Screening crystals that contain boron for a target minimum optical phonon frequency

This search covers 12 crystals that contain boron. The target is a minimum optical phonon frequency of 67.81 cm⁻¹, with a tolerance of 3.00 cm⁻¹, and I calculate the candidates singly with PBEsol in the unnamed code.

Earlier calculations already provide the bulk modulus of each candidate. I list these values here.

| candidate | bulk modulus (GPa) |
|---|---|
| GaBP2 (Ima2) | 113.5 |
| LiAgB2S4 (I-4) | 88.7 |
| GaAg2BS4 (I-4) | 85.9 |
| Ga2BP3 (Cmc2_1) | 106.4 |
| GaB2SbAs2 (P3m1) | 95.5 |
| InB2N3 (P3m1) | 232.0 |
| AlB2Sb2As (P3m1) | 89.2 |
| BSbO4 (I4_1/amd) | 219.9 |
| Ga7BN8 (Pm) | 203.6 |
| SnB3 (R-3m) | 134.1 |
| ThMoB4 (Cmmm) | 235.2 |
| ThB2C (R-3m) | 191.6 |

I used a trend from earlier results for crystals that contain boron. Those with a higher bulk modulus mostly also have a higher minimum optical phonon frequency.

The first calculation, for Ga7BN8, gives 140.78 cm⁻¹.

Above target, so the next candidate is GaAg2BS4, with a lower bulk modulus of 85.9 GPa. It gives 33.05 cm⁻¹.

A straight line through the last two results puts the target at a bulk modulus of about 123.9 GPa. Of the remaining candidates, SnB3 comes nearest (134.1 GPa), and it gives 137.15 cm⁻¹.

Drawing a straight line through the two latest results suggests a bulk modulus of roughly 102.0 GPa. The closest remaining crystal is Ga2BP3, at 106.4 GPa, which yields 94.59 cm⁻¹.

From a linear estimate over the last two runs, the bulk modulus should be about 89.0 GPa. The closest remaining candidate is AlB2Sb2As at 89.2 GPa, which gives 67.97 cm⁻¹.

This crystal is the one that matches the target of 67.81 cm⁻¹, so the search is complete.